## Finding the strain along [0001] under uniaxial stress at which AlGa4InN6 (P3m1) reaches the wanted effective hole mass

The task was to find, by calculation with PBEsol in VASP, the strain along [0001] under uniaxial stress at which AlGa4InN6 (P3m1) has an effective hole mass of 0.606 mₑ within 0.005 mₑ. Keep in mind that we can run it at -3, -2, -1 and 0 %, and at no other setting.

At −3 %, the first calculation gave 0.679 mₑ. Next comes −2 %, with a result of 0.651 mₑ. The reason for this choice is that the first run, at an end of the available settings, gave a value that was too high, which leaves only one side open. Drawing a straight line through the last two results puts the target at roughly −0.4 %. The closest setting I could use was 0 %, and it gave 0.595 mₑ. The target is between what −2 % and 0 % gave, so I chose −1 % in between. That gave 0.621 mₑ. So no available setting works here. The results for the neighbouring settings −1 % and 0 % bracket 0.606 mₑ, but both miss the tolerance. 0 % is the closer one, giving 0.595 mₑ. If we join the two results with a straight line, it reaches 0.606 mₑ at about −0.4 %.